Searching crystals of space group I4/mmm for a given minimum direct gap

This part of the data set asks which of 9 crystals of space group I4/mmm has a minimum direct gap of 0.724 eV, within 0.100 eV. The minimum direct gap is calculated for one candidate at a time with vdW-DF-C09 in SIESTA.

Listed below is the volume per atom for each candidate, known from calculations carried out earlier.

| candidate | volume per atom (Å³) |
|---|---|
| CaGe4S5 | 20.5 |
| Pb5Te4S | 32.5 |
| Sr2SiO4 | 12.0 |
| Sr2ZnN2 | 18.4 |
| Ba2SnO4 | 16.6 |
| Sr2PbO4 | 16.5 |
| Sr2SnO4 | 15.1 |
| Ba2PbO4 | 17.9 |
| Mg5Te4S | 24.7 |

Among crystals of space group I4/mmm, earlier results suggest that the minimum direct gap mostly falls as the volume per atom rises. The search uses this to choose the next candidate.

The search starts with Ba2PbO4, whose minimum direct gap turns out to be 1.427 eV.

Too high, so the next choice is CaGe4S5, whose volume per atom is larger (20.5 Å³). The result is 0.339 eV.

By a linear estimate from the last two results, the target corresponds to a volume per atom near 19.6 Å³. The closest remaining candidate is Sr2ZnN2 (18.4 Å³), which yields 0.691 eV.

This is the crystal that was looked for, found after three runs.